This workflow looks for the biaxial strain in the (001) plane that brings the band gap of AlGa3AsP3 (Cm) to 2.025 eV, allowing a deviation of 0.020 eV, and answers the question with GLLB-SC calculations in GPAW 26.7.0. The structures used here were relaxed beforehand with PBE, a separate method from the one used for the properties. The available settings are 0, +0.8, +1.6 and +2.4 %, and runs at any other setting are not possible.

The initial run is made at +1.6 % and returns 2.138 eV.

Because the result is too high and one run cannot tell which way to go, +2.4 % is tried as a second setting, giving 2.017 eV. The value is close enough to the target, and the workflow ends the search at this point.